At which biaxial strain in the (010) plane does the volume per atom of Mo2Se3S (Imm2) come to 20.118 Å³, within 0.050 Å³? Calculations with rev-vdW-DF2 in VASP answer this. Runs are possible at -1, 0, +1 and +2 % only.

Starting at 0 %, the calculation gives 19.842 Å³. So far the result is too low, and stretching a crystal usually gives it more volume. The next run therefore uses +1 % and yields 20.151 Å³. This meets the target of 20.118 Å³ within the tolerance, so no further run follows. An interpolation between the runs puts the exact value of 20.118 Å³ near +0.89 %.